Which share of Se replaced by S gives InCuSe2 (I-42d) a lattice parameter c of 11.18 Å, within 0.03 Å? This is found by calculation, with PBEsol in GPAW. No setting other than 0, 25, 50, 75 and 100 % can be run.

The search begins at 50 %, which gives 11.32 Å. The value is above the target. With only one run the direction is unclear, so 75 % is tried next, giving 11.20 Å. The result is within the tolerance. The search is complete after two runs.